# Searching among crystals that contain nickel for a target volume per atom

In this section I try to find which of 12 crystals that contain nickel has a volume per atom of 11.837 Å³ to within 0.300 Å³, calculating the volume per atom of one candidate after another with HSE06 in the unnamed code. Since the mean atomic mass is already available for every candidate, it is given in the following table.

| candidate | structure | mean atomic mass (u) |
|---|---|---|
| Ni5Cu4Pd3Sn4 | Pmmm | 83.9 |
| InNiSn | half-Heusler | 97.4 |
| In4NiPd | P4/mmm | 104.1 |
| Ti2NiMo | P4/mmm | 62.6 |
| Ni2Pt2W | C2/m | 138.3 |
| HfNiSi2 | Pmn2_1 | 73.3 |
| ZrNiGe | half-Heusler | 74.2 |
| NiAuPd4Sn2 | Pmmm | 114.8 |
| VCrNi8 | P4/m | 57.2 |
| Al3Ni4Ge | Im-3m | 48.5 |
| ZrNi6Si4 | P-6m2 | 50.5 |
| NiRuGe | P4/nmm | 77.5 |

Earlier results for crystals that contain nickel show that those with a higher mean atomic mass mostly also have a larger volume per atom, and this trend was used to guide the choice of candidates. The first calculation was done for NiAuPd4Sn2, and the result is 15.808 Å³. The result is too high, which points to a lower mean atomic mass. The next candidate is therefore NiRuGe, with a mean atomic mass of 77.5 u, and it gives 13.087 Å³. Drawing a straight line through the last two results, the target would be reached at a mean atomic mass of about 60.4 u, so the nearest remaining candidate, Ti2NiMo (62.6 u), was calculated next and gives 14.559 Å³. This does not fit the rule of thumb, since the result for Ti2NiMo is further from the target, which means that more than the mean atomic mass is involved, and the search continues. Because the last result is too high, ZrNi6Si4 was taken next, as its mean atomic mass of 50.5 u is lower, and the calculation gives 11.963 Å³. This is close enough to the target of 11.837 Å³, so this crystal is the one that was sought, found after four runs.